**Minimum direct gap among crystals that contain germanium**

The search looks among 10 crystals that contain germanium for one with a minimum direct gap of 1.23 eV ± 0.10 eV. Candidates are calculated one by one with rVV10 in Quantum ESPRESSO. Lattice parameters and atomic positions were fixed at the values from a PBE relaxation.

The following table gives the known mean atomic mass of every candidate.

| candidate | structure | mean atomic mass (u) |
|---|---|---|
| GeSn3O8 | P-4m2 | 46 |
| Hf3GeO8 | C2 | 61 |
| Si3GeO8 | C2 | 24 |
| GeSiC2 | R3m | 31 |
| SiGe | P6_3mc | 50 |
| Si3Ge | R3m | 39 |
| ZrSi4GeN8 | Pm | 28 |
| Ge2SiN4 | P2_1/m | 33 |
| Ti3GeO8 | C2 | 29 |
| SiGeO4 | P2_1 | 27 |

Within crystals that contain germanium, earlier results link a higher mean atomic mass to a smaller minimum direct gap in most cases. Candidates are chosen with this in mind.

The search begins with SiGeO4, which gives 3.62 eV. The result exceeds the target. Moving to a higher mean atomic mass, we take GeSn3O8 (46 u), which gives 1.17 eV. The search therefore ends: this is the crystal sought.